### Effect of share of Ga replaced by Al on the lattice parameter a of Ga5InN6 (Pm)

Goal: find the share of Ga replaced by Al at which Ga5InN6 (Pm) has a lattice parameter a of 5.5629 Å, within 0.0060 Å. We use PBE calculations in VASP 6.6.1. Values are available at 0, 40, 60, 80 and 100 %. Other settings have no entries.

Run 1 is at 60 %. The result is 5.5809 Å.

The result is above the target. A second run at 0 % shows the direction. It gives 5.6821 Å.

A straight line through the last two runs reaches the target at about 71 %. The nearest available setting is 80 %. It gives 5.5532 Å.

No setting meets the target. 60 % and 80 % are neighbours, and the target of 5.5629 Å lies between their results. Neither result is within the tolerance. The closest is 80 %, with 5.5532 Å. A straight line between the two results reaches 5.5629 Å at about 73 %.